**Determination of the biaxial strain in the (010) plane at which PdSe2 (P2_1/c) attains a target volume per atom**

The aim was to find the biaxial strain in the (010) plane at which the volume per atom of PdSe2 (P2_1/c) reached 22.49 Å³ within 0.05 Å³. This was determined from rVV10 calculations in VASP 6.6.1. The grid of settings comprised -3, -2, -1 and 0 % only.

The first run, at 0 %, gave 22.85 Å³. The value obtained so far was too high. Since stretching a crystal usually gives it more volume, the next run used -1 %, which gave 22.51 Å³. This agreed with the target of 22.49 Å³ within the tolerance, and no more runs were needed after two runs.